Here the aim is to adjust the strain along [010] under uniaxial stress until the volume per atom of RuAs2 (Pnnm) comes within 0.01 Å³ of 16.73 Å³. Each run is a calculation with PBEsol in VASP. It should be kept in mind that runs are possible at 0, +0.5, +1 and +1.5 % and at no other settings.

Our starting point is 0 %, which gives 16.57 Å³.

Our result is too low, and we use what is known to decide the next step. As stretching a crystal usually gives it more volume, the appropriate setting is +0.5 %. With it we obtain 16.62 Å³.

Assuming a straight line through the two most recent points, we expect the target at about +1.60 %. The run at +1.5 %, the nearest available setting, gives 16.73 Å³.

This lies within the tolerance, and we stop the search at this point.